Among 13 films that contain selenium, one with an ionisation energy of 4.5 eV ± 0.1 eV is sought. Each candidate is calculated in turn, using PBEsol in VASP 6.6.1. Earlier calculations give the following values of mean nearest-neighbour distance for the candidates.

| candidate | crystal structure | film | mean nearest-neighbour distance (Å) |
|---|---|---|---|
| Pb3Te2Se(10-10) | P-3m1 | 7.8 Å | 2.960 |
| Zn2TeSe(11-20) | P3m1 | 6.2 Å | 2.443 |
| Pb4TeSeS2(100) | C2/m | 7.0 Å | 2.766 |
| MgSe(001) | rock salt | 10.9 Å | 2.665 |
| Pb3TeSeS(100) | I4mm | 6.5 Å | 2.784 |
| Cd3Se2S(11-20) | P-3m1 | 7.9 Å | 2.568 |
| Zn4CdSe5(100) | I-4m2 | 4.0 Å | 2.388 |
| Mg2Zn3Se2S3(11-20) | R3m | 5.9 Å | 2.344 |
| Zr3Se2O4(001) | – | 8 Å, Se at the surface | 2.172 |
| Sn2SeS(100) | Pmn2_1 | 6.2 Å | 2.558 |
| OsSbSe(100) | P2_1/c | 11.7 Å | 2.474 |
| NaInSe2(11-20) | R-3m | 9.9 Å | 2.703 |
| Cd2SeS(10-10) | P6_3mc | 7.3 Å | 2.490 |

Guide for the choice: in earlier results on films that contain selenium, those with a larger mean nearest-neighbour distance mostly had a lower ionisation energy.

Starting with Mg2Zn3Se2S3(11-20), the calculation gives 6.0 eV. Too high. Next is Pb3TeSeS(100), with the larger mean nearest-neighbour distance of 2.784 Å, giving 4.5 eV. With a target of 4.5 eV, this crystal meets the criterion, and no further crystals are needed.